Calculations with r2SCAN+D3(BJ)-ATM in the unnamed code are used to search 11 films that contain germanium for one with a band gap of 3.8 eV, within 0.2 eV. Only one candidate is calculated at a time. The following values of the mean nearest-neighbour distance are available from earlier calculations.

| candidate | crystal structure | film | mean nearest-neighbour distance (Å) |
|---|---|---|---|
| VGe2(11-20) | P6_222 | 6.3 Å | 2.52 |
| HfTiSi3Ge(100) | C2 | 6.5 Å | 2.54 |
| Ca2Ge3O8(110) | C2/m | 10.3 Å | 1.88 |
| MgGeN2(100) | Pna2_1 | 8.3 Å | 1.84 |
| CdGeAs2(110) | I-42d | 4.2 Å | 2.41 |
| SiGeO4(010) | P2_1/c | 8.7 Å | 1.76 |
| TiGe2(100) | Fddd | 4.9 Å | 2.41 |
| TiWSi2Ge2(110) | F222 | 4.1 Å | 2.46 |
| WSiGe(110) | I4mm | 11.6 Å | 2.55 |
| ThGeO4(001) | I4_1/a | 8.6 Å | 1.86 |
| Si2GeSnC2(11-20) | P3m1 | 5.3 Å | 1.96 |

Earlier results for films that contain germanium show that those with a larger mean nearest-neighbour distance mostly have a smaller band gap. This is used to guide the choice of the next candidate.

The first candidate chosen is CdGeAs2(110). Its band gap is calculated as 1.2 eV. Since the result falls short of the target, the next candidate should have a smaller mean nearest-neighbour distance. Si2GeSnC2(11-20) is chosen (1.96 Å), and 0.2 eV is obtained. The outcome for Si2GeSnC2(11-20) moves away from the target, so the mean nearest-neighbour distance is seen to be an imperfect guide. The search is continued with the remaining candidates. As the result is too low, SiGeO4(010) is taken next, its mean nearest-neighbour distance of 1.76 Å being smaller. The calculation gives 3.9 eV. This result is within the tolerance of the target, so the search among the crystals is complete.